Finding the biaxial strain in the (110) plane that gives TaW3 (Pm-3n) a target strain normal to the plane

We want the strain normal to the plane of TaW3 (Pm-3n) to come to 1.8 %, give or take 0.2 %, and we look for the biaxial strain in the (110) plane that does this. Each run is an LDA calculation in SIESTA 5.4.2. Keep in mind that runs are possible only at -2, -1, +1 and +2 %.

Our first calculation is at +2 %. It gives -2.1 %. The current value is too low, and since a crystal that is stretched in a plane usually gets thinner across it, we choose -1 % for the next run. It yields 1.1 %. Fitting a straight line through the last two results gives about -1.7 %. The next run is at -2 %, as close as we can get, and it gives 2.3 %. Neither -2 % nor -1 % comes within the tolerance, although the target of 1.8 % lies between their results. The closest is -2 %, with 2.3 %. A straight line between the two results reaches 1.8 % at about -1.6 %.